# The volume per atom of Al5GaP6 (P31m) and the biaxial strain in the (0001) plane needed to hit the target

To see where the volume per atom of Al5GaP6 (P31m) comes to 20.537 Å³ within 0.050 Å³, I varied the biaxial strain in the (0001) plane and calculated each case with r2SCAN+D3(BJ)-ATM in the unnamed plane-wave code. The settings available to me are -1.6, -0.8, 0, +0.8 and +1.6 %, and nothing in between.

Starting at 0 %, I got a value of 20.314 Å³. The value so far was too low. Since stretching a crystal usually gives it more volume, I knew which side to go to, and the next run at +0.8 % gave 20.566 Å³. This is close enough to 20.537 Å³, and the search ended with that run.